**Matching a wanted minimum direct gap among crystals that contain aluminium**

To find a minimum direct gap of 2.94 eV, within 0.08 eV, among 14 crystals that contain aluminium, we calculate the minimum direct gap of single candidates in turn, with rSCAN in GPAW. Below is the mean nearest-neighbour distance of each candidate, taken from earlier calculations.

| candidate | structure | mean nearest-neighbour distance (Å) |
|---|---|---|
| ScAl2GaO6 | Cm | 1.816 |
| Al3P2N | P3m1 | 2.130 |
| Al4As3P | P-43m | 2.416 |
| Al2GaInN4 | P3m1 | 1.928 |
| AlInAs2 | P3m1 | 2.504 |
| AlGa2N3 | I-4m2 | 1.928 |
| AlGa2As2P | I-4m2 | 2.419 |
| Al2GaAs2P | P3m1 | 2.410 |
| ScAlN2 | P4/mmm | 2.150 |
| Al4AsP3 | Amm2 | 2.380 |
| AlGa2BN4 | Pm | 1.749 |
| Al2SbAs | P-4m2 | 2.536 |
| AlGa2InP4 | Pm | 2.387 |
| InAlN2 | P3m1 | 1.950 |

For crystals that contain aluminium, earlier results suggest that mean nearest-neighbour distance and minimum direct gap mostly move in opposite directions. A candidate with a larger mean nearest-neighbour distance is therefore likely to have a smaller minimum direct gap, and we choose accordingly.

The search opens with Al4As3P. Its minimum direct gap is 1.69 eV. The result is below the target. We therefore try Al3P2N, with a smaller mean nearest-neighbour distance of 2.130 Å, and obtain 0.57 eV. The value for Al3P2N lies further from the target, which the rule of thumb did not predict. So the mean nearest-neighbour distance is not all that matters, and we go on. We fall short of the target, so the next candidate is AlGa2BN4, with a smaller mean nearest-neighbour distance of 1.749 Å. Its result is 2.95 eV. This is the crystal we were looking for, and the search ends here after three runs.